Pt3Sn (Cu3Au type): finding the pressure that gives a chosen Fermi velocity

For Pt3Sn (Cu3Au type), the Fermi velocity depends on the pressure. Runs with PBE in VASP are used to find where it equals 3.03 ×10⁵ m/s, within 0.01 ×10⁵ m/s. Runs are possible at 0, 2, 4, 6 and 8 GPa and at no other setting.

The first run, at 8 GPa, gives 3.11 ×10⁵ m/s.

The opening run sat at one end of the range of settings. Its value is too high. This leaves only the settings on one side. The search continues with 4 GPa, which yields 3.06 ×10⁵ m/s.

The last two runs define a straight line. It meets the target at roughly 1.6 GPa, so the next run is at 2 GPa. The value is 3.03 ×10⁵ m/s.

With this result the target is met within the tolerance. In total the search took three runs.

The following table gathers the runs just described. Their order is the order of execution.

```
pressure (GPa)  mean Fermi velocity (×10⁵ m/s)
8                                         3.11
4                                         3.06
2                                         3.03
```